# A search among crystals that contain silicon for a specified effective hole mass

The aim is to find, among 9 crystals that contain silicon, a crystal whose effective hole mass is 0.7 mₑ to within 0.1 mₑ. Candidates are calculated one after another using PBEsol in GPAW 26.7.0. Previous calculations give the following minimum direct gaps for the candidates.

| candidate | structure | minimum direct gap (eV) |
|---|---|---|
| Zr2SiSnO8 | Imm2 | 2.5 |
| SiGe | C2/c | 0.6 |
| HfSi4C5 | P3m1 | 1.3 |
| SiGe | P2_1/m | 0.5 |
| Si5Ge6Sn | C2 | 0.5 |
| Si2As3PO14 | P1 | 2.7 |
| HfSi2GeO8 | Imm2 | 2.7 |
| Si3CO8 | P3m1 | 5.1 |
| Si5SnC6 | P31m | 2.3 |

For crystals that contain silicon, previous results indicate that the effective hole mass is mostly larger where the minimum direct gap is larger. The choice of candidates is guided accordingly. Calculation begins with Si3CO8, which gives 1.3 mₑ. The last value being too high, Si2As3PO14 follows, with a smaller minimum direct gap of 2.7 eV. It returns 2.4 mₑ. The value for Si2As3PO14 runs counter to the rule of thumb, moving away from the target. Minimum direct gap is therefore not the sole guide, and further candidates are considered. Being too high, the last result points to a smaller minimum direct gap. SiGe (P2_1/m), with 0.5 eV, is calculated next and gives 0.1 mₑ. Drawing a straight line through the last two points gives a minimum direct gap of approximately 1.1 eV. Among the candidates not yet calculated, HfSi4C5 (1.3 eV) is nearest, and it gives 0.7 mₑ. This candidate satisfies the target within the tolerance, which completes the search after four runs.